### Search over biaxial strain in the (0001) plane for a target strain normal to the plane of Ba2LaIrO6 (R-3)

For Ba2LaIrO6 (R-3), the question was at which biaxial strain in the (0001) plane its strain normal to the plane would equal -2.57 %, within 0.30 %. It was answered with PBE calculations run in Quantum ESPRESSO 7.5. No runs were possible at settings other than -2.4, -1.2, +1.2 and +2.4 %.

The search began at -2.4 %, which gave 3.97 %. The value so far was too high. Since a crystal that is stretched in a plane usually gets thinner across it, the next run used +1.2 %, which gave -1.35 %.

A linear estimate from the last two runs put the target at about +2.0 %, so the next run was at +2.4 %, the closest setting available. It gave -2.51 %. This met the target within the tolerance. In all, three runs were made.